The search covers 15 crystals that contain silicon, and ends when a candidate with an effective hole mass of 3.4 mₑ, within 0.1 mₑ, is found. Each PBE calculation is done in SIESTA 5.4.2. All structures used here had previously been relaxed with LDA. For reference, the table below lists the minimum direct gap of every candidate from previous calculations.

```
candidate   structure  minimum direct gap (eV)
LuNbSiGeO8      I-4m2                     3.21
Y2Si3O9      P6_3/mcm                     5.05
ZrHfSiGeO8        P-1                     1.46
TiSiC2           P3m1                     1.11
YNbSiGeO8       I-4m2                     3.18
Si4SnC5           R3m                     2.07
Si5PbN8            Pm                     1.98
ZrSi5N8            Pm                     2.77
HfSi5N8            Pm                     3.12
NbAlSiGeO8      I-4m2                     3.79
SiGeSnN4       P2_1/m                     2.02
La2Si3O9       P6_3/m                     4.60
HfSiGePbO8        P-1                     1.29
ScNbSiGeO8      I-4m2                     3.46
LaNbSiGeO8      I-4m2                     2.74
```

For crystals that contain silicon, previous results suggest that the effective hole mass is mostly larger when the minimum direct gap is larger, and the candidates are chosen with this in mind. The search starts with Si4SnC5, which gives 0.6 mₑ. The result falls short of the target, so a crystal with a larger minimum direct gap is needed. La2Si3O9, with 4.60 eV, gives 2.6 mₑ. The value is below the target. The next candidate has a larger minimum direct gap: Y2Si3O9, at 5.05 eV, which gives 3.4 mₑ. With this result the crystal sought has been found, and the search ends.